Pressure required for a target minimum direct gap of Ba2SrTi3O9 (Cmmm)

Target: a minimum direct gap of 2.46 eV for Ba2SrTi3O9 (Cmmm), within 0.01 eV, set by pressure. Runs use r2SCAN in VASP 6.6.1. The choice of setting is restricted to 0, 4, 8, 12 and 16 GPa.

At 0 GPa, the first result is 2.36 eV. Since the first run, at an extreme setting, came out too low, only the settings on one side remain. Setting 4 GPa follows and gives 2.39 eV. A linear estimate from the last two runs puts the target near 13.3 GPa. The closest setting available is 12 GPa, which gives 2.44 eV. The last two runs, joined by a straight line, reach the target at about 15.2 GPa. The run at 16 GPa, the nearest setting, yields 2.46 eV. This meets the target within the tolerance, and no further runs are needed.